This search runs through 12 crystals of space group P3m1, one calculation at a time, until one has a band gap of 0.48 eV, within 0.06 eV. All calculations use WC in Elk 10.4.9. The crystal structures used here had been relaxed beforehand with a different method, PBEsol. The mean atomic mass of every candidate is already known and is listed in the table below.

```
candidate   mean atomic mass (u)
In3NiPd                    101.9
Al2GaAs3                    58.1
Ge2PbTe2Se                 114.4
BSbN2                       40.1
Hf2CoCuSn2                 119.5
LaYO3                       55.2
Al2GaP3                     36.1
NbMoN                       67.6
MgZnCdS3                    49.7
AlInP2                      50.9
Al2AsP                      40.0
Al2GaSb3                    81.5
```

The choice of candidates is guided by what earlier results show for crystals of space group P3m1: a higher mean atomic mass usually comes with a smaller band gap.

1. Starting with Hf2CoCuSn2, we find a band gap of 0.00 eV.
2. The last result lies below the target, which calls for a lower mean atomic mass. The candidate In3NiPd, at 101.9 u, yields 0.00 eV.
3. This is too low, so the next candidate should have a lower mean atomic mass: Al2GaSb3, with 81.5 u. It gives 0.45 eV.

That result lies within the tolerance, which makes this crystal the one being sought. The search ends after three runs.